Among 10 crystals that contain calcium, one with an elastic constant C12 of 96 GPa, within 3 GPa, is sought. Each candidate gets a separate rigid-ion Morse calculation in LAMMPS. Earlier calculations give the mean nearest-neighbour distance of each candidate:

```
candidate,structure,mean nearest-neighbour distance (Å)
BaCaSn2O6,P4mm,2.180
CaZnO2,R-3m,2.203
BaCaZr2O6,Fm-3m,2.253
Ca2SiGeO6,Fm-3m,1.985
SrCaO2,P-3m1,2.480
CaGeO3,cubic perovskite,2.028
Ba7CaZr8O24,Pm-3m,2.265
Ca3MgO4,P4/mmm,2.267
Ca2MgO3,P-3m1,2.283
CaZnO2,P-6m2,2.209
```

Among crystals that contain calcium, earlier results link a larger mean nearest-neighbour distance to a lower elastic constant C12 in most cases. The search uses this.

Candidate one is SrCaO2, at 66 GPa. A smaller mean nearest-neighbour distance should raise the result, so Ca2MgO3 (2.283 Å) follows and gives 97 GPa. That matches the target of 96 GPa, so this is the crystal sought. The search ends after two runs.